Among 9 films that contain zinc, one with an ionisation energy of 5.610 eV (tolerance 0.020 eV) is sought. The ionisation energy is calculated candidate by candidate using TPSS in VASP. Structural relaxation was carried out separately, with PBEsol, before these values were calculated.

The candidates and their band gap, taken from earlier calculations, are shown below.

\begin{tabular}{lrrr}
\hline
candidate & crystal structure & film & band gap (eV) \\
\hline
Mg3Zn2O5(110) & – & 7 Å, Zn at the surface & 1.125 \\
MgZn3Se2S2(11-20) & P3m1 & 9.8 Å & 2.532 \\
ZnCl2(100) & Pna2\_1 & 6.4 Å & 4.757 \\
ZnCd2SeS2(100) & I-4m2 & 4.1 Å & 2.164 \\
Mg2ZnO3(10-10) & P-3m1 & 10.4 Å & 0.185 \\
Mg3ZnO4(110) & – & 12 Å, Zn at the surface & 1.466 \\
Zn2SeS(11-20) & R3m & 5.8 Å & 2.253 \\
InGaZnO4(11-20) & R3m & 8.3 Å & 1.545 \\
MgZn3SeS3(010) & Cm & 5.8 Å & 2.994 \\
\hline
\end{tabular}

In earlier results for films that contain zinc, those with a larger band gap have mostly had a higher ionisation energy. This trend, which holds for films that contain zinc, is used to guide the choice. The first calculation, for Mg2ZnO3(10-10), gives an ionisation energy of 3.870 eV. This is too low, so a crystal with a larger band gap is tried next: MgZn3Se2S2(11-20), whose band gap is 2.532 eV. It gives 5.869 eV. A linear estimate from the last two results points to a band gap of roughly 2.228 eV. The closest remaining candidate is Zn2SeS(11-20), at 2.253 eV, which gives 5.822 eV. A straight line through the last two results puts the target at a band gap of about 0.995 eV. Of the candidates left, Mg3Zn2O5(110) comes nearest (1.125 eV), and it gives 5.620 eV. The search is complete after four runs, as this is the crystal sought.